Target: volume per atom of KCl (rock salt) equal to 38.6 Å³, tolerance 0.7 Å³. Variable: share of Cl replaced by I. Method: r2SCAN. Program: the unnamed code. Runs are available only at the following settings: 0, 25, 50, 75 and 100 %.

Run 1, at 75 %: 41.8 Å³.

Since the value exceeds the target and a single point gives no slope, a run at 50 % follows. Result: 38.7 Å³. At 50 %, with 38.7 Å³, the condition is fulfilled, and the search ends after two runs.